Candidates among point defects in crystals that contain vanadium with a prescribed change in volume per atom

Calculations with PBE+D3(BJ) in the unnamed plane-wave code, performed for one candidate at a time, were used to find which of 14 point defects in crystals that contain vanadium has a change in volume per atom of 0.6 %, within 0.1 %.

Values of the distance to the site's neighbours from earlier calculations are available for all candidates and are collected in the table below.

```
candidate  crystal structure                                                                defect  mean distance to neighbours (Å)
ScVSe2S2                P3m1                                            As-doped, cell of 24 atoms                             2.50
VMo3S8                  Imm2                                            Nb-doped, cell of 24 atoms                             2.43
VMoTeS3                 P3m1                                            In-doped, cell of 24 atoms                             2.48
VWSeS3                  P3m1                                            Br-doped, cell of 24 atoms                             2.54
V2O5                    Pmmn                                                              12.5% Sn                             2.05
VMoS4                  P-6m2                                            Sb-doped, cell of 24 atoms                             2.79
VBrCl                     Cm                                             S-doped, cell of 36 atoms                             2.33
ZrVS4                  P-6m2    Cl-doped, +1% biaxial strain in the (0001) plane, cell of 24 atoms                             2.64
V2W2SeS7                  Pm                                                              7.14% Cl                             2.42
VSnS4                   P2/m                                            Sb-doped, cell of 24 atoms                             2.57
VWSe2S2                 P3m1                                            Bi-doped, cell of 24 atoms                             2.70
VSe2               CdI2 type  Cl-doped, +1.5% biaxial strain in the (0001) plane, cell of 24 atoms                             2.49
VPtTe2Se2                 Pm                                             P-doped, cell of 24 atoms                             2.44
NbVW2S8                 Pmm2                                             P-doped, cell of 24 atoms                             2.43
```

The choice of the next candidate was based on earlier results for point defects in crystals that contain vanadium, in which a larger distance to the site's neighbours mostly accompanies a larger change in volume per atom.

1. Starting with Sb-doped VSnS4, we obtain a change in volume per atom of 0.4 %.
2. With the value below the target, we turned to Cl-doped ZrVS4, whose distance to the site's neighbours is larger at 2.64 Å, giving 0.5 %.

No other candidates were needed, because this crystal meets the target of 0.6 % within the tolerance.